The aim here is to find the share of B replaced by Al at which the mean nearest-neighbour distance of BN (wurtzite) comes to 1.738 Å, within 0.020 Å. Each step is a PBEsol calculation run in VASP 6.6.1. Calculations are available only at 0, 25, 50, 75 and 100 %, so the answer has to be one of these settings.

Starting at 100 %, we find 1.891 Å. Too high at the outermost setting: the remaining candidates all lie on one side. Moving to 50 %, we obtain 1.662 Å. Fitting a straight line to the last two runs puts the target at about 67 %. We take 75 %, as close as we can get, and find 1.731 Å. Since this is within the tolerance of the target value, the search is complete after three runs.